Target: lattice parameter c of 7.662 Å for TiTaAl3Co3 (Pmm2), within 0.006 Å. Setting to vary: pressure. Calculations with PBEsol in VASP. We can compute at 0, 1.5, 3, 4.5 and 6 GPa and at no other settings.

At 4.5 GPa the value is 7.635 Å. 3 GPa is next, because pressure usually shortens the lattice parameters and the value so far is too low. It gives 7.663 Å. 3 GPa works. Value 7.663 Å, on target. Two runs in all.